The aim of this search is a Young's modulus of 82.77 GPa within 10.00 GPa among 9 crystals of space group Pmmm. The Young's modulus of each candidate was calculated individually with PBEsol in the unnamed code. From earlier calculations, I have the following values of mean nearest-neighbour distance for the candidates.

\begin{tabular}{lr}
\hline
candidate & mean nearest-neighbour distance (Å) \\
\hline
Hf3NbN4 & 2.2197 \\
Y3Sc4GaN8 & 2.2600 \\
Ca3GeSe4 & 2.8808 \\
Ca3SnSe4 & 2.9418 \\
CoCuAuSn & 2.6539 \\
MnGaNiRh & 2.5428 \\
Al4NiPt2Ru & 2.5571 \\
Sc3InN4 & 2.2349 \\
Nb3AgPtW3 & 2.7600 \\
\hline
\end{tabular}

In earlier results for crystals of space group Pmmm, the ones whose mean nearest-neighbour distance is larger mostly have a Young's modulus that is lower. This trend, which I apply only within crystals of space group Pmmm, guided the choice.

1. The first candidate is Sc3InN4, whose Young's modulus comes out as 336.22 GPa.
2. Because this is too high, I picked Nb3AgPtW3 next, with a larger mean nearest-neighbour distance (2.7600 Å). The calculation yields 167.52 GPa.
3. The value is above the target. Moving to a larger mean nearest-neighbour distance, I calculated Ca3SnSe4, whose mean nearest-neighbour distance is 2.9418 Å, and found 78.17 GPa.

That is within the tolerance of the target, and I stopped the search at this crystal.